This search runs through 9 crystals of space group Cm that contain oxygen, one PBEsol calculation in Quantum ESPRESSO 7.5 at a time, until a Debye temperature of 368 K, within 6 K, turns up.

The search can draw on the mean atomic mass, known for all candidates and listed below.

| candidate | mean atomic mass (u) |
|---|---|
| La2ScAlO6 | 44.6 |
| Li4SiGeO6 | 18.7 |
| Zn3CdO4 | 46.6 |
| MgTaVO6 | 39.1 |
| Y2SiGeO7 | 35.5 |
| Y2HfGeO7 | 49.2 |
| Cs2IBrO6 | 56.9 |
| MgZnO2 | 30.4 |
| Na4SiGeO6 | 24.1 |

Earlier data on crystals of space group Cm that contain oxygen suggest that the mean atomic mass and the Debye temperature move apart: a higher mean atomic mass mostly comes with a lower Debye temperature. The choice of candidates follows this.

For La2ScAlO6, the first candidate, the calculation returns 428 K. That is too high, so we pick a crystal with a higher mean atomic mass: Y2HfGeO7, with 49.2 u. It gives 364 K. This crystal fits the target, and the search finishes after two runs.